Here the biaxial strain in the (001) plane serves as the setting to be tuned. The goal is a density of 2.981 g/cm³ for AlB2N3 (Cm), within 0.008 g/cm³, as calculated with r2SCAN+rVV10 in VASP 6.6.1. The calculations are available only at the following settings: -1, 0, +1 and +2 %.

The search begins at 0 %, which gives 2.923 g/cm³. The last result was too low. The correction follows from the fact that stretching a crystal usually lowers its density. The next run was made at −1 %. This gave 2.975 g/cm³. This value is within the tolerance. The search ends after two runs.